# Finding a crystal with a target band gap among crystals of space group P3m1

Which of 9 crystals of space group P3m1 has a band gap of 0.52 eV, within 0.05 eV? We calculate the band gap one candidate at a time with AM05 in SIESTA 5.4.2. All crystals entered the calculations in structures previously relaxed with PBE.

We start from the mean atomic mass of each candidate, already available and shown below.

```json
[
  {"candidate": "Y3Al2BN6", "mean atomic mass (u)": 34.63},
  {"candidate": "Ta2VSi3C6", "mean atomic mass (u)": 47.43},
  {"candidate": "In3SbAsP", "mean atomic mass (u)": 95.35},
  {"candidate": "GaInP2", "mean atomic mass (u)": 61.62},
  {"candidate": "Ga3SbAsP", "mean atomic mass (u)": 72.80},
  {"candidate": "Al3SbAsP", "mean atomic mass (u)": 51.43},
  {"candidate": "MgZn5O6", "mean atomic mass (u)": 37.27},
  {"candidate": "Cu9AuSn2", "mean atomic mass (u)": 83.86},
  {"candidate": "B3SbAsP", "mean atomic mass (u)": 43.35}
]
```

Candidates are chosen using a trend seen in earlier results for crystals of space group P3m1. Those with a higher mean atomic mass mostly show a smaller band gap.

First, Al3SbAsP: the result is 0.59 eV.

Since the value is above the target, we turn to Ga3SbAsP, with a higher mean atomic mass of 72.80 u. It returns 0.00 eV.

Since the value is below the target, we turn to GaInP2, with a lower mean atomic mass of 61.62 u. It returns 0.54 eV.

That meets the target of 0.52 eV within the tolerance. The search ends here, after three runs.